Which of 11 crystals that contain silicon has a maximum zone-centre phonon frequency without LO shift of 411.08 cm⁻¹, to within 20.00 cm⁻¹? To answer this, the maximum zone-centre phonon frequency without LO shift is calculated candidate by candidate with BEEF-vdW, using VASP. The table below gives, for each candidate, the volume per atom obtained in earlier calculations.

```
candidate,structure,volume per atom (Å³)
SiC,P3m1,10.450
Fe2CoSi,F-43m,11.047
Ca2SiO4,I4/mmm,10.986
Y2Si2Se7,C2/m,29.127
LaSi2,I4_1/amd,21.703
MgBeSi2As4,I-4,21.850
HfSiS4,I4_1/amd,21.121
RuSiO4,Cmmm,9.423
SiTe2,CdI2 type,29.376
Y2Si2S7,C2/m,24.831
Sr2SiO4,I4/mmm,12.473
```

Since earlier results for crystals that contain silicon show a lower maximum zone-centre phonon frequency without LO shift mostly accompanying a larger volume per atom, this relation serves as a guide in the search.

For RuSiO4, with which the search opens, the result is 843.21 cm⁻¹. Because the last result is too high, we move to Y2Si2S7, whose volume per atom of 24.831 Å³ is larger. The calculation yields 513.00 cm⁻¹. To bring the value down toward the target, a crystal with a larger volume per atom is chosen next: Y2Si2Se7, at 29.127 Å³, which gives 404.97 cm⁻¹. With this value inside the tolerance, the crystal sought has been found, and the search ends after three runs.